Here we search among 11 crystals that contain aluminium for a crystal with a minimum optical phonon frequency of 93.64 cm⁻¹, give or take 8.00 cm⁻¹. Each candidate is calculated separately with PET-MAD-S 1.6+D3(BJ) in UPET 0.3.1. Before we start, it helps to look at what earlier calculations tell us. The following table gives the volume per atom for each candidate.

```
candidate  structure  volume per atom (Å³)
YScAlN3         P3m1                11.226
Sc4AlN5         C2/m                10.566
CaAlPO        P6_3mc                17.222
InAlN2          R-3m                10.258
AlB2PN2           Cm                13.106
Y5AlAs6        P-6m2                28.761
Al2AsP           R3m                21.380
GaAlN2         P-4m2                10.805
AlGaSbAs         R3m                25.429
Al3Ga5Te8       P3m1                30.516
Al2O3            R3m                 8.981
```

We can let earlier results guide the search. Among crystals that contain aluminium, those with a larger volume per atom have mostly shown a lower minimum optical phonon frequency. Our first choice is Sc4AlN5. Its minimum optical phonon frequency turns out to be 218.73 cm⁻¹. To bring the value down toward the target, we pick a crystal with a larger volume per atom, namely Al2AsP with 21.380 Å³. It yields 89.91 cm⁻¹. With this result we have found the crystal we were after, and no further calculations are needed. In total, the search for 93.64 cm⁻¹ took two runs.